PET-OMAD-S calculations in UPET are used to find the biaxial strain in the (100) plane at which TiO2 (Pnma) has a density of 3.96 g/cm³, to within 0.01 g/cm³. The available settings are -1.2, 0, +1.2 and +2.4 %, and no runs can be made at other values.

The first run, at 0 %, gives 3.91 g/cm³.

The value so far is too low. Since stretching a crystal usually lowers its density, the next setting is -1.2 %, which gives 3.96 g/cm³. This meets the target within the tolerance, and no further runs are needed.